Which of 9 films with (110) faces has an electron affinity of 2.59 eV, within 0.10 eV? The search answers this by calculating one candidate at a time with PBE+D3(BJ) in SIESTA. Earlier calculations give the band gap for every candidate. They are listed below.

| candidate | crystal structure | film | band gap (eV) |
|---|---|---|---|
| KCl(110) | – | 8 Å, K at the surface | 4.5 |
| CaGeN2(110) | I-42d | 5.7 Å | 1.6 |
| AlP(110) | zinc blende | 5.8 Å | 0.4 |
| InP(110) | zinc blende | 10.4 Å | 1.2 |
| KNa2Cl3(110) | – | 8 Å, Na at the surface | 3.5 |
| Li2O(110) | antifluorite | 4.9 Å | 3.2 |
| SnC(110) | zinc blende | 7.1 Å, H-capped | 2.2 |
| Ba2AgSb(110) | Heusler | 8.9 Å | 0.2 |
| Rb2KCl3(110) | – | 8 Å, Rb at the surface | 4.7 |

The choice of candidates is guided by earlier results. For films with (110) faces, those with a larger band gap mostly have a smaller electron affinity. The search starts with Rb2KCl3(110). The result is 0.32 eV. The value is below the target. The next candidate should have a smaller band gap. SnC(110) has 2.2 eV, and it gives 2.36 eV. A linear estimate gives about 1.9 eV for the band gap. Among the remaining crystals, CaGeN2(110) at 1.6 eV is nearest. It gives 2.52 eV. The tolerance is met. The search ends after three runs.